This section determines the pressure required for Sc2Ge3Te3Se3 (C2/m) to reach a lattice parameter a of 12.787 Å within 0.008 Å. All runs were performed in MACE 0.3.16 at the MACE-MPA-0 level. No settings other than 0, 0.5, 1 and 1.5 GPa are accessible in the calculations.

The first setting tested was 0 GPa, giving 12.900 Å. As the result is too high and pressure usually shortens the lattice parameters, the search was moved accordingly. With 0.5 GPa, 12.845 Å was obtained. A straight line through the last two runs reaches the target at about 1.03 GPa. The nearest available setting, 1 GPa, gave 12.792 Å. This lies within the tolerance, and the search was completed.